# Screening films with (11-20) faces for a target electron affinity

The question is which of 15 films with (11-20) faces reaches an electron affinity of 1.51 eV within 0.10 eV. Calculations with HSE06@PBE in GPAW 26.7.0 address one candidate at a time. Before these calculations, all structures had been relaxed with PBEsol.

Previously calculated band gaps of the candidates are as follows.

| candidate | crystal structure | film | band gap (eV) |
|---|---|---|---|
| In2AsP(11-20) | R3m | 8.5 Å | 1.653 |
| CdSe(11-20) | wurtzite | 6.5 Å | 2.587 |
| Ag2IBr(11-20) | R3m | 4.5 Å | 3.243 |
| AlBPN(11-20) | R3m | 6.3 Å | 2.262 |
| GaAlSb2(11-20) | P3m1 | 6.5 Å | 0.907 |
| SrZnCdAs2(11-20) | P3m1 | 4.3 Å | 1.668 |
| Ge2SnTe2Se(11-20) | P3m1 | 4.2 Å | 0.926 |
| Ca2NCl(11-20) | R-3m | 10.9 Å | 2.209 |
| ZnCdHgS3(11-20) | P3m1 | 8.0 Å | 2.425 |
| LaLuO3(11-20) | P3m1 | 7.5 Å | 4.374 |
| LiAlS2(11-20) | P3m1 | 7.5 Å | 3.825 |
| AlInP2(11-20) | R3m | 8.0 Å | 2.106 |
| AlGaInP3(11-20) | P3m1 | 5.9 Å | 1.204 |
| MgZnTe2(11-20) | R3m | 4.4 Å | 3.390 |
| SiC(11-20) | wurtzite | 4.6 Å, H-capped | 4.699 |

For films with (11-20) faces, earlier results indicate that electron affinities mostly fall as band gaps rise. Candidates are chosen accordingly.

SrZnCdAs2(11-20) is calculated first: 3.03 eV.

A candidate with a larger band gap should bring the value down. The next one is MgZnTe2(11-20), whose band gap is 3.390 eV, and it gives 2.76 eV.

Too high. Next is SiC(11-20), with the larger band gap of 4.699 eV, giving 1.47 eV.

This crystal matches the target of 1.51 eV. The search ends after three runs.